Here we search 11 crystals that contain silicon for one whose mean nearest-neighbour distance comes to 2.45 Å within 0.02 Å. Calculations with LDA in CP2K are run for one candidate at a time. We do not need to calculate the mean atomic mass, because it is already known for all candidates, and the table lists it.

```
candidate,mean atomic mass (u)
SiSn (Cm),73.40
Si3Ge (P3m1),39.22
Si3P2N2 (P2_1/m),24.89
MgSiN2 (P-6m2),20.10
SiGe5 (P-3m1),65.21
Cd3SiGe2N6 (C2/m),49.55
Si5GeC2 (P-42m),29.63
Si7Sn (P-43m),39.41
SiGe4SnN8 (C2/m),39.24
SiGe6Sn3 (R3m),82.00
Si5Ge3C4 (Pm),33.86
```

For crystals that contain silicon, earlier results show that the mean atomic mass and the mean nearest-neighbour distance mostly rise together, so that a higher mean atomic mass goes with a larger mean nearest-neighbour distance. We used this trend to pick the next candidate.

We begin the search with Cd3SiGe2N6 and obtain a mean nearest-neighbour distance of 2.06 Å. We need to bring the value up, so the next crystal should have a higher mean atomic mass. We pick SiGe6Sn3 (82.00 u) and get 2.48 Å. Drawing a straight line through the last two results, we expect the target near a mean atomic mass of 79.68 u. The closest remaining candidate is SiSn (73.40 u), which yields 2.46 Å. That matches the target of 2.45 Å, and so this crystal is the one sought. The search took three runs in total.